## Setting the uniaxial stress of TaP (I4_1md) through the strain along [001] under uniaxial stress

The strain along [001] under uniaxial stress is sought at which the uniaxial stress of TaP (I4_1md) reaches 2.374 GPa, within 0.500 GPa. This is answered by calculations with r2SCAN+rVV10 in the unnamed plane-wave code. No settings other than -2, -1, +1 and +2 % can be used for the runs.

At +2 %, a first value of 4.564 GPa is obtained.
The present value is too high. The side to search is set by a known relation: more stretching needs more tensile stress. Accordingly +1 % is used. It yields 2.217 GPa.
The target of 2.374 GPa is therefore reached within the tolerance. The search stops here.